### Setting pressure to reach a given density in MoS2 (P6_3/mmc)

MoS2 (P6_3/mmc): vary pressure until the density is 5.311 g/cm³ (tolerance 0.030 g/cm³). Calculated with PBE+D3(BJ) using VASP. Runs are available only at 0, 2, 4 and 8 GPa.

At 0 GPa: 5.132 g/cm³.

2 GPa was chosen next because pressure raises the density and the value so far is too low. It gives 5.309 g/cm³.

This is within the tolerance around the target of 5.311 g/cm³, so the search ends here after two runs.